## How the pressure can be chosen to give BAs (zinc blende) a required shortest interatomic distance

This section shows how the pressure needed for a shortest interatomic distance of 2.056 Å in BAs (zinc blende) can be found by calculation. We accept a deviation of 0.002 Å and use PBEsol in the unnamed code. It should be kept in mind that runs are possible at -2, -1, 0, 0.9, 2.1, 4.5, 9, 15, 22.5 and 30 GPa and at no other settings.

The first run, at 0 GPa, gives 2.065 Å. The current value is too high. From physics we expect the following: pressure usually brings the atoms closer together. Following this, we continue with 0.9 GPa and obtain 2.060 Å. A linear estimate from the last two runs places the target near 1.62 GPa. The closest setting we can use is 2.1 GPa, and there the result is 2.055 Å. Since this value is close enough to the target of 2.056 Å, the search is complete. It took three runs.